### The lattice parameter b of In2O3 (C2/m) and the share of In replaced by Al that delivers it

The aim here is to find the share of In replaced by Al at which In2O3 (C2/m) has a lattice parameter b of 2.945 Å, give or take 0.020 Å, using calculations with PBE in VASP. The choice is limited, as the calculations can be carried out only at 0, 25, 50, 75 and 100 %.

We begin at 0 %, which yields 3.364 Å.

The search began at an extreme setting, and the result came out too high. That leaves settings on one side only. Trying 25 % next gives 3.253 Å.

A linear estimate from the last two runs points to roughly 94 %, so the next run is at 100 %, the nearest available, giving 2.941 Å.

Close enough to the target of 2.945 Å, that result ends the search.